**Locating the pressure that yields a desired mean nearest-neighbour distance for Al3Cu2Rh (Fmm2)**

The aim is a mean nearest-neighbour distance of 2.40 Å (tolerance 0.01 Å) for Al3Cu2Rh (Fmm2), to be reached by varying the pressure. Calculations use PET-OMat-S in UPET. Runs can be carried out only at 0, 2.5, 5 and 10 GPa, with no intermediate settings.

Starting from 0 GPa, the calculation gives 2.48 Å.

The value obtained so far is too high. It is known that pressure usually brings the atoms closer together, so the search moves to 5 GPa and obtains 2.44 Å.

A linear estimate from the last two points places the target near 10.0 GPa. We run the closest setting, 10 GPa, and obtain 2.39 Å.

This lies within the tolerance, and the search ends after three runs.